Search among crystals that contain cadmium for a wanted effective electron mass

The task was to find which of 9 crystals that contain cadmium had an effective electron mass of 0.44 mₑ, within 0.01 mₑ. The effective electron mass was calculated with PBE+D3(BJ) in SIESTA for one candidate at a time. The calculations started from crystal structures that had been relaxed with PBEsol.

The band gap of each candidate was already known from earlier calculations and is listed below.

```
candidate,structure,band gap (eV)
MgAl4CdS8,F-43m,2.575
ZnCdSn2O6,R3,1.335
Zn2CdSeS2,P3m1,0.943
MgZn2CdO4,P3m1,0.508
MgCd4Se5,I-4m2,1.082
MgZn2CdO4,Cm,0.879
Cd2SeS,P3m1,0.971
Al2CdS4,spinel,2.624
MgCd2HgTe4,Pm,0.849
```

For crystals that contain cadmium, earlier results had shown that the band gap and the effective electron mass mostly rose together, with a larger band gap giving a larger effective electron mass. We relied on this when choosing.

First, ZnCdSn2O6 was calculated, giving an effective electron mass of 0.18 mₑ.

Since the value was too low, the next candidate had a larger band gap. This was Al2CdS4, with a band gap of 2.624 eV, and it gave 0.44 mₑ.

With this result close enough to 0.44 mₑ, the search among the crystals was complete.